Which of 10 crystals that contain magnesium has a transverse speed of sound of 2.84 km/s, to within 0.10 km/s? Each candidate is calculated in turn with MACE-MPA-0 in MACE 0.3.16.

The candidates and their mean nearest-neighbour distance, taken from earlier calculations, are shown below.

| candidate | structure | mean nearest-neighbour distance (Å) |
|---|---|---|
| MgSc2O4 | R3m | 2.037 |
| MgHfO3 | Pnma | 2.068 |
| Mg6ScAl2GaO12 | Pm | 1.965 |
| MgBe3O4 | Cm | 1.690 |
| MgZnCd2Te3Se | P1 | 2.644 |
| Mg2Zn5CdO8 | P1 | 2.005 |
| Mg3ZnCd2O6 | P1 | 2.022 |
| MgSnS3 | Cm | 2.521 |
| MgZn2HgSe4 | Pmm2 | 2.539 |
| MgGeN2 | I-42d | 1.945 |

Among crystals that contain magnesium, a larger mean nearest-neighbour distance has mostly gone with a lower transverse speed of sound in earlier results. The search uses this to pick the next candidate.

The search starts with MgZnCd2Te3Se, which gives 1.73 km/s. As the result is too low, the search moves to a smaller mean nearest-neighbour distance, choosing MgSnS3 (2.521 Å). This gives 2.44 km/s. Since this lies below the target, the next candidate is MgHfO3, with a smaller mean nearest-neighbour distance of 2.068 Å. It gives 3.59 km/s. The search ended without a match. Going by the results so far and the rule that guided the search, the wanted crystal should have a mean nearest-neighbour distance between 2.068 Å and 2.521 Å, but none of the untried candidates falls within that range. The closest result was that of MgSnS3, at 2.44 km/s.